We determine the thickness of a film with (110) faces at which the minimum direct gap of AlAs (zinc blende) reaches 1.659 eV, within 0.020 eV, using PBEsol+D3(BJ) calculations in SIESTA. Prior to these calculations, the structures were relaxed with PBE. Calculations are available only at 4.1, 8.1, 12.2 and 16.2 Å.

The first run, at 4.1 Å, gives 2.159 eV. The first run sat at the edge of the available settings and exceeded the target. The search therefore moved inward to 8.1 Å, where the result was 1.650 eV. The result meets the target of 1.659 eV within the tolerance, ending the search after two runs.